**Finding the share of Cd replaced by Hg that gives CdO (rock salt) the wanted maximum zone-centre vibration frequency**

At which share of Cd replaced by Hg does CdO (rock salt) have a maximum zone-centre vibration frequency of 378 cm⁻¹? We accept a deviation of 4 cm⁻¹. The calculations use r2SCAN in the unnamed code. The available settings are 0, 25, 50, 75 and 100 %. No other values can be used.

First we calculate at 100 %. This gives 319 cm⁻¹. The result of the first run, at an end setting, is too low. This leaves settings on one side only. So 75 % is the next choice. It gives 337 cm⁻¹. A straight line through the last two runs reaches the target at about 18 %. The nearest available setting is 25 %. It gives 377 cm⁻¹. That meets the target of 378 cm⁻¹. No more runs are needed.